We look for a crystal among 8 crystals with the rock-salt structure with a lattice parameter a of 5.235 Å. A result within 0.050 Å counts. Each candidate is calculated on its own with vdW-DF-cx in SIESTA 5.4.2.

We already know the mean atomic mass for all candidates. The table shows these values.

| candidate | mean atomic mass (u) |
|---|---|
| SnSe | 99 |
| NaF | 21 |
| PbSe | 143 |
| LaS | 85 |
| YSe | 84 |
| ZnO | 41 |
| GeSe | 76 |
| MgS | 28 |

I used a trend from earlier results for crystals with the rock-salt structure. In these, a higher mean atomic mass mostly comes with a larger lattice parameter a. For PbSe, the first candidate, we get 6.174 Å. The value is too high, so the next crystal needs a lower mean atomic mass. We try LaS (85 u) and get 5.849 Å. The result is above the target. The next candidate should have a lower mean atomic mass. We choose MgS, at 28 u. It gives 5.244 Å. With 5.244 Å, MgS meets the target. The search took three runs in total.